The aim here is a maximum zone-centre phonon frequency without LO shift of 311.42 cm⁻¹ for InAlSb2 (P-4m2), to within 3.00 cm⁻¹, by adjusting the pressure. Each trial is a calculation with MACE-MPA-0+D3(BJ) in MACE. It helps to keep in mind that the calculations cover just 0, 2, 4 and 8 GPa, and nothing beyond these settings.

A first calculation at 4 GPa yields 326.37 cm⁻¹. The value is above the target, but from one run we cannot yet tell which way the setting should change. A second run at 2 GPa gives 310.70 cm⁻¹. This is close enough to the target of 311.42 cm⁻¹, so the search stops after two runs. Interpolated between the runs, the point of exactly 311.42 cm⁻¹ lies near 2.09 GPa.